Which of 12 crystals that contain indium has a density of states near the Fermi level of 0.33 states/eV per atom, within 0.03 states/eV per atom? We calculate the density of states near the Fermi level with PBE in SIESTA, one candidate at a time. The table below lists the mean nearest-neighbour distance of every candidate, taken from earlier calculations.

```
candidate           mean nearest-neighbour distance (Å)
InCd2O (Cmcm)                                     2.548
In5As4N (R3m)                                     2.541
TaInS2 (P6_3/mmc)                                 2.596
Al2InBSb4 (P3m1)                                  2.587
InCuAu2Sn (P3m1)                                  2.758
La3In (Cu3Au type)                                3.609
InIr (CsCl type)                                  2.823
LuIn3 (Cu3Au type)                                3.264
NaSrInHg (P4/nmm)                                 3.339
Na3In (I4/mmm)                                    3.482
BaInPt (P-6m2)                                    3.030
InCuSO (Pmm2)                                     2.186
```

The choice follows a trend from earlier results for crystals that contain indium: those with a larger mean nearest-neighbour distance mostly have a higher density of states near the Fermi level.

Starting with InCuSO, we find a density of states near the Fermi level of 0.18 states/eV per atom.

A larger mean nearest-neighbour distance should raise the value, so we try InCd2O (2.548 Å) and find 0.29 states/eV per atom.

A straight line through the last two results puts the target at a mean nearest-neighbour distance of about 2.680 Å. Among the crystals left, InCuAu2Sn comes nearest with 2.758 Å, and it gives 0.32 states/eV per atom.

With this result, the search has found the crystal it needs.